Target: lattice parameter a = 4.147 Å ± 0.040 Å. Candidates: 12 crystals of space group Pmm2 that contain phosphorus. Method: rev-vdW-DF2 in CP2K 2026.2, one candidate per run.

Known mean atomic mass of the candidates:

| candidate | mean atomic mass (u) |
|---|---|
| Al3InAsP3 | 45.45 |
| Al4Bi2SbP | 84.83 |
| BaPbPI | 125.60 |
| Al3InP3N | 37.84 |
| ZnSnAsP | 72.50 |
| AlGaBiP | 84.16 |
| Al2B2PN3 | 18.57 |
| Al3InSbP3 | 51.31 |
| GaInSbP | 84.32 |
| TaNbP2 | 83.95 |
| Al2In2PN3 | 44.57 |
| Al2Ga2PN3 | 33.30 |

Rule from earlier results, limited to crystals of space group Pmm2 that contain phosphorus: a higher mean atomic mass mostly goes with a larger lattice parameter a. This rule guides the choice.

The first run, on GaInSbP, yields 4.262 Å. Too high. Next: ZnSnAsP, with a lower mean atomic mass (72.50 u). Result: 4.139 Å. With this result the crystal matches the target of 4.147 Å within the tolerance, and the search stops.